Dependence of the electron affinity of InS (single layer) on strain along the line at right angles to a shortest lattice vector under uniaxial stress

Calculations with HSE06@PBE in GPAW 26.7.0 are used to locate the strain along the line at right angles to a shortest lattice vector under uniaxial stress at which the electron affinity of InS (single layer) equals 4.061 eV to within 0.005 eV. Before the property calculations, each structure was relaxed with PBEsol. Runs are available only at -1.5, -0.75, 0, +0.75 and +1.5 %.

The search starts at 0 %, where the value is 4.103 eV. Above target. A second point at -1.5 % is needed to see the direction and gives 4.049 eV. Since the runs at -1.5 % and 0 % bracket the target, -0.75 % is tried next and gives 4.074 eV. Between the adjacent settings -1.5 % and -0.75 % the result crosses 4.061 eV, yet neither run is within the tolerance. Of the two, -1.5 % is closer, giving 4.049 eV. A linear estimate puts the crossing at about -1.14 %.